Here we look for the number of layers at which the ionisation energy of PbO (P4/nmm) equals 5.378 eV, within 0.030 eV, based on PBE0@PBE calculations in GPAW. The structures used here come from an earlier relaxation with rev-vdW-DF2. Runs are available only at the following settings: 1, 2, 3 and 5 layers.

At 5 layers, the starting point, the result is 5.154 eV.

Since the first value, taken at one end of the available settings, was too low, the remaining candidates all lie on a single side. Next comes 2 layers, and it gives 5.387 eV.

That is within the tolerance, so the search ends here.